## Search over share of Sn replaced by Ge for a prescribed lattice parameter a of SnO2 (rutile)

This section describes a search for the share of Sn replaced by Ge at which the calculated lattice parameter a of SnO2 (rutile) equals 4.64 Å within 0.02 Å. All runs used PBEsol as implemented in GPAW. Runs are available at 0, 25, 50, 75 and 100 % and at no other settings.

The initial setting of 0 % results in 4.76 Å. Since the first run was made at an extreme setting and the value obtained was too high, the remaining settings all lie on one side. Of these, 50 % is the next, and it gives 4.61 Å. The results at 0 % and 50 % enclose the target. A run at the intermediate setting 25 % gives 4.69 Å. The search ends without a setting inside the tolerance. The results for 25 % and 50 %, which are neighbours in the list of available settings, bracket the target of 4.64 Å. The nearer result is that for 50 %, namely 4.61 Å, and a straight line between the two would meet the target at about 41 %.